Using r2SCAN+rVV10 in VASP 6.6.1, we calculate the minimum direct gap of 12 crystals of space group R3m one at a time until one reaches 3.893 eV, within 0.090 eV. The structures come from an earlier relaxation with PBEsol. Our starting point is the mean atomic mass of each candidate, listed below.

```
candidate,mean atomic mass (u)
GaAlSb2,85.1
Ca3SbPO8,30.8
GaAlAs2,61.6
Cd2TeSe,107.8
Ga5As3P2,63.5
LaN3O6,27.7
MgGaInO4,39.0
ZrSiC2,35.8
GaAlP2,39.7
Zn2TeS,72.6
K2TeBr3Cl3,61.3
Al3In2N5,38.1
```

Among crystals of space group R3m, a higher mean atomic mass mostly goes with a smaller minimum direct gap, according to earlier results. This guides our next pick.

For K2TeBr3Cl3, our first candidate, the minimum direct gap is 2.626 eV. Too low. A lower mean atomic mass should help, so we try Ca3SbPO8 (30.8 u) and get 3.929 eV. The result lies within the tolerance of the target, which makes this the crystal we seek.